The minimum optical phonon frequency of Ba2LaTaO6 (C2/m) depends on the biaxial strain in the (001) plane, and the task is to find the setting at which it equals 69.04 cm⁻¹ within 2.00 cm⁻¹. All calculations use r2SCAN+D3(BJ) in the unnamed code. The calculations are possible at the settings -3, -2, -1 and 0 % and at no others.

The initial run is made at 0 % and gives 64.72 cm⁻¹. The search began at one of the two extreme settings, and the value obtained there was too low. This leaves only the settings on a single side as options, and -2 % was run next. It gave 86.70 cm⁻¹.

With the target somewhere between the values at -2 % and 0 %, the search continues at -1 %, where the result is 76.00 cm⁻¹. The closest result is that of 0 %, with 64.72 cm⁻¹. It belongs to one of the two neighbouring settings -1 % and 0 %, whose results enclose the target of 69.04 cm⁻¹ without either falling within the tolerance. A straight line between them reaches the target at about -0.4 %.